### Identification of a crystal with a specified elastic constant C33 among crystals that contain phosphorus

The objective was an elastic constant C33 of 104.07 GPa, within 7.00 GPa, from one of 8 crystals that contain phosphorus. Candidates were calculated one after another in MACE with MACE-MPA-0. The table below records the volume per atom of each candidate, as obtained in earlier calculations.

```
candidate           volume per atom (Å³)
Ba3ZnP2Se (P4/mmm)                  35.0
BSbAsP (R3m)                        20.4
BaMg2P2 (P-3m1)                     25.0
Mg2PCl (P-6m2)                      22.8
Al3SbP2 (P3m1)                      23.2
BP (wurtzite)                       11.8
Sc2AlGa3P6 (P31m)                   22.8
Al2PN (P3m1)                        15.2
```

Among crystals that contain phosphorus, earlier data showed volume per atom and elastic constant C33 mostly moving in opposite directions: a larger volume per atom usually meant a lower elastic constant C33. Candidates were picked accordingly.

The search started with Al2PN, which gave 255.89 GPa. With the result too high, the search moved to a larger volume per atom: BaMg2P2 (25.0 Å³), which gave 104.40 GPa. The result met the target of 104.07 GPa within the tolerance, so this was the crystal being sought.